## Finding the biaxial strain in the (001) plane that gives Si4GeSn (I-4m2) a target maximum zone-centre phonon frequency without LO shift

We search for the biaxial strain in the (001) plane that sets the maximum zone-centre phonon frequency without LO shift of Si4GeSn (I-4m2) to 449.55 cm⁻¹ within 2.00 cm⁻¹. Each run uses PBEsol in VASP 6.6.1. Calculations are available only at 0, +1.5, +3 and +4.5 %.

The initial setting is +4.5 %. It yields 414.93 cm⁻¹. The opening run, at an extreme setting, returns too low a value. This leaves settings on one side only. With +1.5 %, the result is 448.80 cm⁻¹. It matches 449.55 cm⁻¹ within the tolerance. The search ends after two runs.